We ask at which strain along [001] under uniaxial stress the uniaxial stress of TaPb2AsO6 (Amm2) reaches -0.64 GPa, within 0.10 GPa. PET-OMAD-S calculations in UPET answer this. Calculations are available only at -2, -1, +1 and +2 %.

We start at -2 %. This gives -1.09 GPa.

The current result is too low. It is known that more stretching needs more tensile stress. The search therefore moves to -1 %, which gives -0.63 GPa.

The tolerance is met, and the search ends here.

Interpolated, the setting for exactly -0.64 GPa is about -1.02 %.